At which biaxial strain in the (001) plane does MgZnSi2N4 (P2_1) have a minimum direct gap of 3.895 eV, within 0.010 eV? To find out, we run PBEsol calculations in VASP at several settings. Here the available settings are -0.75, 0, +0.75 and +1.5 %, and results exist for no others.

A first calculation at 0 % yields 3.996 eV. The value is above the target, but one run alone does not show the direction, so we try +0.75 % next and obtain 3.890 eV. With this result inside the tolerance, the search is finished. An interpolation between the runs puts exactly 3.895 eV at roughly +0.715 %.